The question is which of 8 crystals that contain cadmium has an effective electron mass of 0.089 mₑ, within 0.010 mₑ. We calculate the effective electron mass with PBEsol in SIESTA, one candidate at a time. Before these calculations, the structures had already been relaxed with r2SCAN.

Previous calculations supply the minimum direct gap of each candidate. They are summarised in the following table.

```
candidate   structure  minimum direct gap (eV)
MgCd2Hg3S6       P3m1                     0.39
Ga2CdS4        spinel                     1.62
Ga2CdSe4          I-4                     1.48
In2CdF4        I4/mmm                     2.56
K4CdAs2          R-3m                     0.74
Cd5TeSe2S2      I-4m2                     0.51
CdSn2O3          C2/m                     1.63
NaCdBO3          C2/c                     2.03
```

Earlier results for crystals that contain cadmium show that those with a larger minimum direct gap mostly have a larger effective electron mass. We use this to guide the choice of candidates.

1. For the first candidate, CdSn2O3, the result is 0.429 mₑ.
2. The target lies lower, so we went to a crystal with a smaller minimum direct gap: MgCd2Hg3S6, at 0.39 eV, which gives 0.061 mₑ.
3. A linear estimate from the two most recent results gives a minimum direct gap of about 0.48 eV. The nearest remaining crystal is Cd5TeSe2S2, with 0.51 eV, and it gives 0.067 mₑ.
4. The target lies higher, so we went to a crystal with a larger minimum direct gap: K4CdAs2, at 0.74 eV, which gives 0.226 mₑ.

After four runs, we stop here without a suitable crystal. To meet the target of 0.089 mₑ, the minimum direct gap should lie between 0.51 eV and 0.74 eV, as both our results and the search rule indicate. No remaining candidate has minimum direct gap in that interval. The closest we came was Cd5TeSe2S2, with 0.067 mₑ.